The question was which of 9 crystals of space group P2_1/m that contain sulfur would reach a mean nearest-neighbour distance of 2.335 Å, to within 0.009 Å. To answer it, the mean nearest-neighbour distance was calculated for one candidate after another with r2SCAN+rVV10, using VASP 6.6.1. For all candidates, the mean atomic mass was already available, as shown in the table.

| candidate | mean atomic mass (u) |
|---|---|
| GeSnSeS | 76 |
| Mo2SeS3 | 61 |
| HfS3 | 69 |
| CrCoS2Br2 | 56 |
| HfS2 | 81 |
| HfSeS | 97 |
| W2Se3S | 106 |
| ZrS3 | 47 |
| TiS3 | 36 |

For crystals of space group P2_1/m that contain sulfur, earlier results had shown that a higher mean atomic mass mostly went with a larger mean nearest-neighbour distance. The next candidate was chosen with this in mind.

First, HfSeS was calculated, giving a mean nearest-neighbour distance of 2.575 Å. This was too high, so a crystal with a lower mean atomic mass was chosen next: ZrS3, whose mean atomic mass was 47 u. It gave 2.335 Å. The result was within the tolerance, so this crystal was the one looked for.